A search among crystals that contain titanium for a prescribed maximum zone-centre phonon frequency without LO shift

Calculations with PET-MAD-S 1.6 in UPET are used to identify which of 11 crystals that contain titanium has a maximum zone-centre phonon frequency without LO shift of 402.89 cm⁻¹, within 20.00 cm⁻¹. The candidates are treated one at a time.

The following table lists the bulk modulus of the candidates, taken from earlier calculations.

| candidate | bulk modulus (GPa) |
|---|---|
| Ti5SiN8 (R-3m) | 234.94 |
| Ti4Si3Ge (P2/m) | 129.05 |
| HfTi4NbC6 (P3m1) | 245.52 |
| ZrTi3Si4 (P2_1/m) | 134.66 |
| Ti2TaGe6 (C222) | 117.56 |
| TiMoSi2 (Pmc2_1) | 181.41 |
| TiAlRu2 (Heusler) | 191.01 |
| ZrTiMoSi6 (P2) | 153.37 |
| HfTi3C4 (P4/mmm) | 229.24 |
| TiAl4Cu (Cmme) | 94.88 |
| Ti3VB4 (Pm) | 181.14 |

Within crystals that contain titanium, earlier results show a higher maximum zone-centre phonon frequency without LO shift mostly accompanying a higher bulk modulus, which guides the selection.

The first candidate is Ti5SiN8, whose maximum zone-centre phonon frequency without LO shift comes out as 834.34 cm⁻¹. This is too high, so a crystal with a lower bulk modulus is taken next: Ti2TaGe6, whose bulk modulus is 117.56 GPa. It gives 281.07 cm⁻¹. A straight line through the last two results puts the target at a bulk modulus of about 143.40 GPa. Of those left, ZrTi3Si4 comes nearest (134.66 GPa), and it gives 450.95 cm⁻¹. A straight line through the last two results puts the target at a bulk modulus of about 129.82 GPa. Of the remaining candidates, Ti4Si3Ge comes nearest (129.05 GPa), and it gives 394.88 cm⁻¹. This crystal is therefore the one sought, and the search ends.